Calculations with PBEsol, run in GPAW 26.7.0, are used to locate the biaxial strain in the (100) plane at which the in-plane stress of GaAlAs2 (Cm) comes to -2.8 GPa, with a tolerance of 0.3 GPa. Calculations are available at -1.6, -0.8, +0.8 and +1.6 % and at no other settings.

We begin at +0.8 %, where the calculation yields 1.3 GPa. With the current result too high, the next step follows from the fact that more stretching needs more tensile stress. That step is -0.8 %, and its value is -1.3 GPa. Drawing a straight line through the two latest points, one expects the target at roughly -1.72 %. At -1.6 %, the nearest setting available, the calculation gives -2.7 GPa. Since this falls within the tolerance, the search is complete.